The search covers 9 sheets that contain tellurium, with an ionisation energy of 4.77 eV, within 0.03 eV, as the aim. One candidate at a time is calculated with PBEsol+D3 in GPAW 26.7.0. The geometries come from an earlier relaxation with PBE+D3(BJ). The table below lists the band gap of every candidate, taken from earlier calculations.

| candidate | form | band gap (eV) |
|---|---|---|
| InTe | 3 layers | 0.7 |
| As2Te3 | 2 layers | 0.5 |
| Sb2Te3 | 3 layers | 0.3 |
| Bi3SbTe6 | single layer | 0.9 |
| Sb2Te2Se | 2 layers | 0.4 |
| BiSbTe2Se | turned 180°, Te over Sb | 0.5 |
| Bi2TeSe2 | single layer | 1.1 |
| Bi2Sb4Te9 | single layer | 0.8 |
| BiSbTeSe2 | turned 180°, Se over Te | 0.6 |

In sheets that contain tellurium, as earlier results show, the ionisation energy mostly rises with the band gap, being higher where the band gap is larger, and the choice follows this.

First, BiSbTeSe2 is calculated, giving 5.35 eV. Since the result is too high, Sb2Te3 is taken next, with its smaller band gap of 0.3 eV. It gives 4.48 eV. A straight line through the two latest results suggests a band gap near 0.4 eV. The remaining crystal closest to it is Sb2Te2Se (0.4 eV), with a result of 4.63 eV. This result is too low, so a crystal with a larger band gap is taken next: As2Te3, with a band gap of 0.5 eV. It gives 4.75 eV. The crystal sought is thus found, its value meeting the target of 4.77 eV within the tolerance.